For Ba2SrTi3O9 (Cmmm), the biaxial strain in the (001) plane is varied until the density equals 5.905 g/cm³ within 0.006 g/cm³. Each run is a PBEsol calculation in Quantum ESPRESSO 7.5. The accessible settings are limited to -0.5, 0, +0.5 and +1 %.

A first calculation at 0 % returns 5.864 g/cm³. Stretching a crystal usually lowers its density. With the value too low, this points to -0.5 % as the next setting. Result: 5.903 g/cm³. This is within tolerance of the target, and the search ends.